Which of 9 crystals with the cubic perovskite structure has a mean nearest-neighbour distance of 1.97 Å, within 0.04 Å? We calculate the mean nearest-neighbour distance for one candidate at a time with PBEsol in GPAW 26.7.0.

For all candidates, the mean atomic mass is known in advance:

| candidate | mean atomic mass (u) |
|---|---|
| KCdF3 | 42 |
| CaRuO3 | 38 |
| KCuH3 | 21 |
| CsGeBr3 | 89 |
| LaMnO3 | 48 |
| CsNbO3 | 55 |
| CsGeCl3 | 62 |
| CsScCl3 | 57 |
| KCdI3 | 106 |

For crystals with the cubic perovskite structure, earlier results link the two properties. Those with a higher mean atomic mass mostly have a larger mean nearest-neighbour distance. The next candidate is chosen on this basis. First we calculate CaRuO3. The mean nearest-neighbour distance is 2.09 Å. Above the target, so we move to a lower mean atomic mass. KCuH3 has 21 u and gives 1.98 Å. This crystal meets the target of 1.97 Å. The search ends here.